**Choice of pressure for a set change in volume per atom of YTaO4 (P-4m2)**

Which pressure gives YTaO4 (P-4m2) a change in volume per atom of -3.42 %? The tolerance is 0.30 %. Runs with SevenNet-0 in SevenNet settle this. Each run must use one of the settings 2.5, 5, 7.5 and 10 GPa.

A first calculation at 7.5 GPa yields -4.16 %. This is too low. One run does not show which way to go. A second run at 10 GPa gives -5.40 %.

By a linear estimate, the target lies near 6.0 GPa. The next run uses 5 GPa, which is nearest. It gives -2.88 %. Between 5 GPa and 7.5 GPa there is no further setting. Their results enclose the target of -3.42 %. Each misses the tolerance. The best available result is -2.88 %, from 5 GPa. Interpolating linearly gives about 6.1 GPa for the target.